At which biaxial strain in the (001) plane does the band gap of HfTiO4 (Cmmm) reach 2.154 eV, within 0.006 eV? This is determined by calculations with LDA in VASP. No settings other than -1.6, -0.8, 0, +0.8 and +1.6 % were considered in the calculations.

First, a run at 0 % is performed, giving 2.119 eV. As the value is too low and a single run gives no direction, a further run at −1.6 % is required. It gives 2.194 eV.

The target is estimated at about −0.75 % by a straight line through the two latest runs. The nearest setting that can be used is −0.8 %, and it gives 2.152 eV. The deviation from the target is within the tolerance. The search was therefore closed.